This search looks among 11 crystals of space group P-3m1 that contain carbon for one with a basal-plane product of resistivity and mean free path of 9.0 ×10⁻¹⁶ Ω m², within 0.6 ×10⁻¹⁶ Ω m². Candidates are calculated one by one with r2SCAN in the unnamed plane-wave code.

For each candidate, earlier calculations provide the volume per atom. These values are given in the table.

\begin{tabular}{lr}
\hline
candidate & volume per atom (Å³) \\
\hline
HfMo2C3 & 10.96 \\
VMoC2 & 9.90 \\
HfV2C3 & 10.06 \\
TaNbC & 13.97 \\
Hf2TaC3 & 11.97 \\
Zr2TaC3 & 12.34 \\
Ti2TaC3 & 10.49 \\
Ta2VC3 & 10.43 \\
ZrTi2C3 & 11.13 \\
Ti2NbC3 & 10.52 \\
Zr2BC & 13.85 \\
\hline
\end{tabular}

We choose candidates using a trend in earlier results for crystals of space group P-3m1 that contain carbon. In these, the basal-plane product of resistivity and mean free path is mostly larger when the volume per atom is larger.

The first candidate is Zr2BC. Its basal-plane product of resistivity and mean free path comes out at 16.2 ×10⁻¹⁶ Ω m².

Since the value is too high, we move to a smaller volume per atom. The candidate is Hf2TaC3 (11.97 Å³), which gives 13.4 ×10⁻¹⁶ Ω m².

This is too high, so the next candidate has a smaller volume per atom: HfMo2C3, with 10.96 Å³. It gives 8.9 ×10⁻¹⁶ Ω m².

The value fits the target within the tolerance. The search ends after three runs.